Candidates from a set of 11 crystals that contain cobalt are calculated in turn, with AM05 in VASP, until one has a Fermi velocity within 0.05 ×10⁵ m/s of 2.12 ×10⁵ m/s. All structures had been relaxed with PBEsol before these calculations. Listed below is the mean atomic mass, already available, for each candidate.

| candidate | mean atomic mass (u) |
|---|---|
| Co3Ir (Pmm2) | 92 |
| CoCu (CsCl type) | 61 |
| Co2BrN (P3m1) | 53 |
| MnFe2Co (P4/mmm) | 56 |
| FeCo (Cmmm) | 57 |
| CoNiRu2 (P3m1) | 80 |
| LaZrCoAu (Amm2) | 122 |
| CoNi2Si (Heusler) | 51 |
| Fe2CoNi (P3m1) | 57 |
| FeCoNiPd (P2/m) | 70 |
| CoNiPd2 (P3m1) | 83 |

For crystals that contain cobalt, earlier results indicate that the Fermi velocity is mostly higher where the mean atomic mass is higher. This serves as a guide. For the first candidate, CoNiRu2, the calculated Fermi velocity is 3.05 ×10⁵ m/s. A value above the target calls for a lower mean atomic mass. The choice is CoNi2Si, whose mean atomic mass is 51 u, and its result is 2.14 ×10⁵ m/s. CoNi2Si gives 2.14 ×10⁵ m/s and satisfies the requirement. In total, two runs were made.